The aim was a transverse strain of −0.473 % for Ni8BiSbAs6 (Fmm2), within 0.100 %, by varying the strain along [001] under uniaxial stress. Calculations used SevenNet-l3i5 in SevenNet 0.13.0. Only -3, -1.5, +1.5 and +3 % are available as settings for the runs.

At −3 %, the result is 1.141 %. It is known that a crystal that is stretched in one direction usually shrinks across it. The result so far was too high, so the next setting was +1.5 %. This gave −0.537 %. The target was −0.473 %, and this result is within the tolerance. The search ended after two runs.